### Progress report: share of P replaced by As and the lattice parameter a of LiZnP (half-Heusler)

I am looking for the share of P replaced by As at which the lattice parameter a of LiZnP (half-Heusler) comes to 5.75 Å (within 0.01 Å), using PBE in GPAW. For this question I am limited to the settings 0, 25, 50, 75 and 100 %, and I cannot place runs between them.

At 75 % I get 5.92 Å.

This is too high. One run does not tell me which direction to go, so I made a second run at 25 %, which gives 5.81 Å.

The last step went the right way but not far enough, so I moved on to 0 %, which gives 5.75 Å.

With that, the target of 5.75 Å is met within the tolerance, after three runs in total.

The runs described in this report are summarised below in the order they were made.

| share replaced (%) | a (Å) |
|---|---|
| 75 | 5.92 |
| 25 | 5.81 |
| 0 | 5.75 |